At which biaxial strain in the (001) plane does the mean nearest-neighbour distance of FeS (P4/nmm) come to 2.1610 Å, within 0.0005 Å? This is answered with calculations in VASP, using PBE+D3(BJ). We can run calculations at the following settings only: -0.8, 0, +0.8 and +1.6 %.

At 0 %, the first run gives 2.1578 Å. The last value was too low. It is known that stretching a crystal usually moves its atoms apart. We therefore try +1.6 %. With this setting the result is 2.1651 Å.

A linear estimate from the last two runs puts the target near +0.70 %. The closest setting that can be used is +0.8 %. The run there gives 2.1613 Å. This value is close enough to 2.1610 Å. The search ends after three runs.